Which of 15 crystals that contain magnesium has an effective electron mass of 0.177 mₑ, within 0.010 mₑ? We calculate the effective electron mass one candidate at a time with PBEsol in VASP.

From earlier calculations, the candidates have the following band gaps:

| candidate | structure | band gap (eV) |
|---|---|---|
| Mg4Zn3CdTe8 | R3m | 1.27 |
| Na2MgSe2 | Ibam | 2.08 |
| LiMg2AlSe4 | I-42m | 2.74 |
| Mg4ZnO5 | I4/m | 3.24 |
| Mg2Zn3CdO6 | R3 | 1.19 |
| Ca8MgCdSe10 | P3m1 | 1.23 |
| Mg6Te2SeS3 | P3m1 | 1.36 |
| Mg3TeSe2 | Cmc2_1 | 2.37 |
| MgZnSiO4 | Cm | 2.34 |
| Mg5ZnO6 | P31m | 2.91 |
| Mg3Hg2Se5 | I-4m2 | 0.56 |
| CaMgGe2O6 | R-3 | 3.97 |
| Ca3MgOF6 | Pmn2_1 | 4.77 |
| MgZn5O6 | R3 | 1.09 |
| Mg3HgSe4 | Pm | 1.15 |

Guided by earlier results, in which crystals that contain magnesium with a larger band gap mostly show a larger effective electron mass, the search proceeds accordingly. Mg3Hg2Se5 is tried first, with an effective electron mass of 0.092 mₑ. The value is too low. Mg6Te2SeS3, with a larger band gap (1.36 eV), gives 0.226 mₑ. Joining the last two results by a straight line gives a band gap of about 1.07 eV for the target. MgZn5O6, with 1.09 eV, is nearest and gives 0.183 mₑ. This crystal fulfils the requirement, and the search is complete after three runs.